This search looks for the pressure at which the bulk modulus of Cu (fcc) equals 173.1 GPa within 2.0 GPa. Each run is a PET-OMAD-S calculation in UPET 0.3.1. Runs are possible at 0, 1.5, 3, 4.5 and 6 GPa, and at no settings outside this list.

At 0 GPa, the first calculation yields 152.1 GPa.

Because the first run, at the end of the range, gave a value that was too low, I could only move in one direction. I chose 3 GPa and obtained 165.6 GPa.

The straight line through the last two results crosses the target at about 4.7 GPa. At the nearest setting, 4.5 GPa, I get 173.9 GPa.

With that, the target is met and no further runs are needed.